**Locating the biaxial strain in the (111) plane at which Rb (bcc) reaches a target volume per atom**

Target: a volume per atom of 88.390 Å³ for Rb (bcc), within 0.100 Å³. Variable: biaxial strain in the (111) plane. Method: PBEsol in the unnamed code. The available settings are limited to 0, +0.8, +1.6 and +2.4 %.

Starting at 0 %, the calculation gives 86.537 Å³. Stretching a crystal usually gives it more volume. With the value too low, the next run uses +1.6 % and gives 88.378 Å³. The target is 88.390 Å³, and this result is within tolerance. The search ends after two runs.